## Search among crystals of space group P3m1 for a given Debye temperature

This entry seeks a crystal with a Debye temperature of 1206 K, within 30 K, among 13 crystals of space group P3m1. Each candidate is calculated in turn with GFN1-xTB, using tblite 0.8.0.

The following table gives the known mean atomic mass of every candidate.

| candidate | mean atomic mass (u) |
|---|---|
| SiGe7 | 67.1 |
| B2PN | 16.7 |
| B3P2N | 18.1 |
| Ga6As5N | 67.2 |
| AlB3AsP3 | 28.4 |
| Si2Sn | 58.3 |
| AlIn2P3 | 58.3 |
| SiGe | 50.4 |
| Ge3C | 57.5 |
| Si9GePb2C12 | 36.8 |
| GaAlP2 | 39.7 |
| Al2GaIn3P6 | 54.5 |
| TiSi3C4 | 22.5 |

Among crystals of space group P3m1, a higher mean atomic mass has mostly gone with a lower Debye temperature in earlier results, and the choice is guided by this.

The first calculation, for SiGe7, yields 312 K. With the result below the target, B3P2N follows, having a mean atomic mass of 18.1 u, which is lower. Its result is 1052 K. The value lies below the target, so B2PN, whose mean atomic mass of 16.7 u is lower, is calculated next, giving 1187 K. This crystal meets the target within the tolerance and is the one sought, found after three runs.